Which of 8 crystals of the CsCl type has a density of states near the Fermi level of 0.251 states/eV per atom, within 0.020 states/eV per atom? The density of states near the Fermi level is calculated with PBE+D3 in GPAW 26.7.0, one candidate at a time.

From earlier calculations, the candidates have the following mean nearest-neighbour distances.

| candidate | mean nearest-neighbour distance (Å) |
|---|---|
| LuHg | 3.135 |
| SrHg | 3.424 |
| BaHg | 3.594 |
| CdAg | 2.909 |
| LiHg | 2.842 |
| CaHg | 3.252 |
| LiPb | 3.047 |
| ZnAg | 2.729 |

Guide: for crystals of the CsCl type, earlier results show a higher density of states near the Fermi level mostly where the mean nearest-neighbour distance is larger.

For SrHg, tried first, the density of states near the Fermi level comes out at 0.662 states/eV per atom.

Too high, hence CdAg, with mean nearest-neighbour distance 2.909 Å, which is smaller. It gives 0.258 states/eV per atom.

This matches 0.251 states/eV per atom within the tolerance, so this crystal is the one looked for.